Find one of 12 crystals of space group Pm that contain oxygen whose band gap is 3.2 eV, within 0.1 eV. You compute the candidates one after another using LDA in VASP 6.6.1.

We start from known values. The next table gives the formation energy of each candidate from earlier work.

| candidate | formation energy (eV/atom) |
|---|---|
| Ti2NbWO8 | −3.031 |
| Zn2AlGa2InO8 | −2.218 |
| BaSrTe2O6 | −2.243 |
| LaLu2YO6 | −3.955 |
| BaZr2PbO6 | −3.259 |
| Mg2Zn4CdCuO8 | −1.812 |
| Hf2WMoO10 | −2.921 |
| Mg3Cu5O8 | −1.508 |
| La3YO6 | −3.826 |
| Mg3Cd5O8 | −1.842 |
| BaCaZr2O6 | −3.631 |
| Zn3BeCd4O8 | −1.545 |

Earlier results for crystals of space group Pm that contain oxygen show that a higher formation energy mostly goes with a smaller band gap. We use this to choose the next candidate.

For Mg3Cu5O8, the first candidate, you obtain 0.0 eV. Too low, so you choose BaZr2PbO6, whose formation energy is lower at −3.259 eV/atom. The calculation gives 3.3 eV. The value is close enough to 3.2 eV, so this crystal is the answer.